Search for a target band gap among crystals of space group R3

The aim is to find which of 12 crystals of space group R3 has a band gap of 1.755 eV, within 0.200 eV. The band gap is calculated with PBEsol in Quantum ESPRESSO, one candidate at a time. The following table summarizes the volume per atom of the candidates, as obtained in earlier calculations.

| candidate | volume per atom (Å³) |
|---|---|
| MgTiCdSnO6 | 11.57 |
| Cd2Ge2Br3N3 | 17.99 |
| Fe3PdIr3 | 13.10 |
| TaNbAg2O6 | 11.98 |
| HfZnGeSnO6 | 12.08 |
| Pt4Bi7Sb | 25.01 |
| AlGaBi2O6 | 11.47 |
| Y3GaO6 | 12.94 |
| HfZn2SnO6 | 11.42 |
| NaLiTiMoO6 | 10.78 |
| ZnCd5Se6 | 27.15 |
| YAl2GaO6 | 10.02 |

For crystals of space group R3, earlier results show a general trend: where the volume per atom is larger, the band gap is mostly smaller. This trend guides the choice. The search begins with AlGaBi2O6, and the calculation gives 2.889 eV. Since the result is above the target, a crystal with a larger volume per atom is chosen next. This is Cd2Ge2Br3N3, whose volume per atom is 17.99 Å³, and its result is 0.000 eV. From the last two results, a linear estimate puts the target at a volume per atom of about 14.03 Å³. The best match among the remaining candidates is Fe3PdIr3, with 13.10 Å³. It gives 0.000 eV. The result lies below the target, so the search turns to MgTiCdSnO6, whose volume per atom of 11.57 Å³ is smaller. Its calculated value is 2.586 eV. Drawing a straight line through the two most recent results points to a volume per atom near 12.06 Å³. Among the crystals left, HfZnGeSnO6, at 12.08 Å³, is nearest, and its result is 1.916 eV. Since this result is within the tolerance of the target value, the search among the candidates is complete.